### Biaxial strain in the (001) plane as a control on the mean nearest-neighbour distance of Sr2ZrHfO6 (I4/m)

Calculations with PBE in VASP 6.6.1 are used to determine the biaxial strain in the (001) plane at which Sr2ZrHfO6 (I4/m) has a mean nearest-neighbour distance of 2.1879 Å, to within 0.0007 Å. It should be kept in mind that the calculations were restricted to -1.5, -1, -0.5 and 0 %.

Starting at 0 %, the result is 2.1966 Å. The current value is too high, and the physics offers a clear guide here: stretching a crystal usually moves its atoms apart. Following this, the search turns to -1 %, where the value is 2.1879 Å. That result is close enough to the target, so no further runs are needed. In total the search took two runs.